Which of 12 crystals of three elements has a minimum direct gap of 1.570 eV, within 0.100 eV? We calculated the minimum direct gap for one candidate at a time with LDA in VASP. Earlier calculations give the formation energy of each candidate:

| candidate | structure | formation energy (eV/atom) |
|---|---|---|
| Li3BrO | Pm-3m | −1.9799 |
| ZnCdSe2 | R3m | −0.5741 |
| LiBO2 | P3m1 | −2.4047 |
| Li2TeO3 | Cc | −1.8570 |
| Ga2SeS | P3m1 | −0.6256 |
| Li5Br2Cl3 | R-3m | −1.9364 |
| MgZn2Se3 | P3m1 | −0.8394 |
| NaMgP | P6_3mc | −0.4727 |
| TiGeC2 | P6_3mc | 0.2302 |
| ZnCu2O4 | I4_1/amd | −1.0074 |
| Ge2SnO6 | C222 | −1.7291 |
| WMoS4 | P-3m1 | −1.0567 |

Among earlier results for crystals of three elements, those with a higher formation energy mostly have a smaller minimum direct gap, which guides the choice here.

The search starts with Ga2SeS, giving 1.154 eV. Below the target, hence a lower formation energy: MgZn2Se3, with −0.8394 eV/atom, gives 1.468 eV. A linear estimate from the last two points suggests a formation energy near −0.9089 eV/atom. The closest remaining candidate is ZnCu2O4, at −1.0074 eV/atom, giving 0.355 eV. With ZnCu2O4 the result drifted away from the target, against expectation from the formation energy. So the formation energy is not all that counts, and we went on. Since the value falls short, we chose Ge2SnO6, with a lower formation energy of −1.7291 eV/atom, and obtained 2.620 eV. The value is too high, so the next candidate, WMoS4, has a higher formation energy (−1.0567 eV/atom). It yields 1.597 eV. This meets the target of 1.570 eV, so it is the crystal in question.